Tuning the volume per atom of TaVP2 (C2) by biaxial strain in the (001) plane

This section determines the biaxial strain in the (001) plane at which the volume per atom of TaVP2 (C2) reaches 14.840 Å³, within 0.020 Å³, using r2SCAN calculations in VASP. Runs can be carried out at -1, -0.5, 0, +0.5 and +1 %, and at no other setting.

The first run, at -1 %, gives 14.375 Å³.

The value obtained so far is too low. Since stretching a crystal usually gives it more volume, the next run uses 0 %, which gives 14.602 Å³.

Following a straight line through the two latest results leads to about +1.05 %. The nearest setting, +1 %, produces 14.832 Å³.

The result therefore matches the target of 14.840 Å³ within the tolerance, and no further runs are needed.